# Screening of crystals that contain aluminium for a target value of band gap

Among 14 crystals that contain aluminium, a crystal with a band gap of 5.85 eV ± 0.06 eV is sought. Candidates are calculated one after another using ABINIT at the G0W0@PBE level. These calculations start from structures relaxed with a different method, PBE.

Known values of the mean atomic mass for all candidates are given in the following table.

| candidate | mean atomic mass (u) |
|---|---|
| YScAlN3 (P3m1) | 34 |
| AlGa2AsP2 (P3m1) | 51 |
| AlSb (wurtzite) | 74 |
| AlN (rock salt) | 20 |
| AlB2SbP2 (P3m1) | 39 |
| Al2GaSb2As (P3m1) | 74 |
| AlInAsP (P3m1) | 62 |
| AlGa2As3 (P3m1) | 65 |
| YAlInN3 (P3m1) | 45 |
| Al2InSb3 (P3m1) | 89 |
| Al2SbAs (P3m1) | 63 |
| Al2InP3 (P3m1) | 44 |
| AlSb2AsP2 (P3m1) | 68 |
| GaAlP2 (P-4m2) | 40 |

Earlier results for crystals that contain aluminium show that those with a higher mean atomic mass mostly have a smaller band gap. This is used to guide the choice of candidates.

1. Al2GaSb2As was calculated first and yielded 0.67 eV.
2. Being below the target, the result points to a lower mean atomic mass. For YScAlN3 (mean atomic mass 34 u), the calculation gave 1.08 eV.
3. As the last result is too low, AlN, with a lower mean atomic mass (20 u), was calculated next and gave 5.82 eV.

The value falls within the tolerance, so the search was stopped at this crystal.